**Which of the crystals of space group Amm2 that contain phosphorus had the wanted bulk modulus**

Which of 9 crystals of space group Amm2 that contain phosphorus had a bulk modulus of 172 GPa, within 6 GPa? The bulk modulus was calculated for one candidate at a time with SevenNet-0 in SevenNet.

The formation energy of the candidates had been calculated before, and the values appear in the table below.

```
candidate     formation energy (eV/atom)
Ta2Nb2WMoP6                        −0.81
Sr2Pd4BiAsP2                       −0.76
In4As3P                            −0.22
TaNbWP3                            −0.77
Al4As3P                            −0.53
In4SbP3                            −0.15
Ga4As3P                            −0.37
CdSnP2                             −0.07
Ta2NbP3                            −0.91
```

Among crystals of space group Amm2 that contain phosphorus, a higher formation energy had mostly gone together with a lower bulk modulus in earlier results. The search made use of this.

The first candidate was CdSnP2, with a bulk modulus of 49 GPa.

The value was too low, pointing to a lower formation energy. The next candidate, Sr2Pd4BiAsP2 with −0.76 eV/atom, gave 78 GPa.

Too low, and the search moved to a lower formation energy, choosing Ta2NbP3 (−0.91 eV/atom), which gave 176 GPa.

The match was close enough to 172 GPa, and the search among the crystals ended with this one.